The question was at which biaxial strain in the (0001) plane the minimum direct gap of NaBiS2 (R-3m) reaches 1.492 eV, within 0.009 eV. We answered it with PBEsol calculations in GPAW. Only the settings 0, +0.75, +1.5 and +2.25 % were available for the runs.

A first run was made at 0 % and gave 1.511 eV. After the first run at the end of the range gave too high a value, the only settings left were on one side of it. We ran +0.75 % next. The result was 1.467 eV. The search ended without a match. The target of 1.492 eV lay between the results for 0 % and +0.75 %, which are adjacent settings, yet both missed the tolerance. 0 % came closest at 1.511 eV. Linear interpolation put the target at about +0.32 %.